This section looks for the biaxial strain in the (0001) plane at which Ge (P6_3/mmc) has a mean nearest-neighbour distance of 2.503 Å. A deviation of 0.002 Å is allowed. The calculations use PBE in CP2K 2026.2. Results can be computed for -2, -1, 0, +1 and +2 %, but not for any other setting.

The first calculation is at -2 %. The result is 2.463 Å. So far the result is too low. Since stretching a crystal usually moves its atoms apart, the next setting should be -1 %. The run with -1 % gives 2.480 Å. A straight line through the last two runs reaches the target at about +0.4 %. The nearest available setting is 0 %. It gives 2.494 Å. Following a straight line through the last two points, the target lies near +0.6 %. The next run is therefore at +1 %. It gives 2.503 Å. This value is close enough to 2.503 Å. No further runs are needed.